## Biaxial strain in the (0001) plane as a means of setting the mean nearest-neighbour distance of Bi2TeI (R-3m)

At which biaxial strain in the (0001) plane does the mean nearest-neighbour distance of Bi2TeI (R-3m) reach 3.078 Å, within 0.001 Å? This was determined by PBE+D3(BJ) calculations in Quantum ESPRESSO. The available settings are limited to -3.6, -2.4, -1.2 and 0 %.

Starting at 0 %, the calculation returns 3.105 Å.

The result up to this point is too high. Given that stretching a crystal usually moves its atoms apart, the setting -1.2 % is taken next, and it gives 3.096 Å.

The last two runs, joined by a straight line, point to approximately -3.6 %. At -3.6 %, the closest available setting, the value is 3.078 Å.

This result is close enough to the target, within the stated tolerance, and the search ends at this point.